Using rSCAN in VASP, we searched for the pressure at which SrHfO3 (cubic perovskite) has a density of 7.659 g/cm³, within 0.020 g/cm³. Only 0, 2, 4 and 8 GPa are available as settings for the runs.

We started at 0 GPa. This gives 7.564 g/cm³.

It is known that pressure raises the density. The result so far was too low, so the next setting was 2 GPa. This gave 7.646 g/cm³. This meets the target within the tolerance. The search required two runs.